For Si2GeO6 (C222), the question is at which pressure the density reaches 2.880 g/cm³, within 0.010 g/cm³. Calculations with PBEsol+D3(BJ) in SIESTA 5.4.2 answer it one run at a time. It helps to keep in mind that the calculations cover just 0, 2.5, 5 and 7.5 GPa, and nothing beyond these settings.

At 7.5 GPa, the starting point, the result is 3.098 g/cm³. It is known that pressure raises the density. Because the result obtained so far is too high, the next run uses 2.5 GPa, and it yields 2.946 g/cm³. A linear estimate from the last two runs puts the target near 0.3 GPa. The nearest setting we can use is 0 GPa, and it yields 2.880 g/cm³. This is close enough to the target of 2.880 g/cm³, so the search stops after three runs.